This search looks for the biaxial strain in the (0001) plane that brings the strain normal to the plane of MoS2 (R3m) to 0.5 %, with a tolerance of 0.1 %, using rev-vdW-DF2 calculations run in Quantum ESPRESSO 7.5. Only the settings -1.5, -0.75, +0.75 and +1.5 % were available for the runs.

The first run, at +1.5 %, gives −0.9 %. With the value too low, the choice of the next setting follows from the fact that a crystal that is stretched in a plane usually gets thinner across it. Accordingly, +0.75 % is tried next, and it yields −0.5 %.

That moved in the right direction, though not far enough. Continuing to −1.5 % gives 0.9 %. Drawing a straight line through the two most recent points gives roughly −0.86 % for the target. The closest setting we can use is −0.75 %, and it yields 0.5 %. This lies within the tolerance, which completes the search.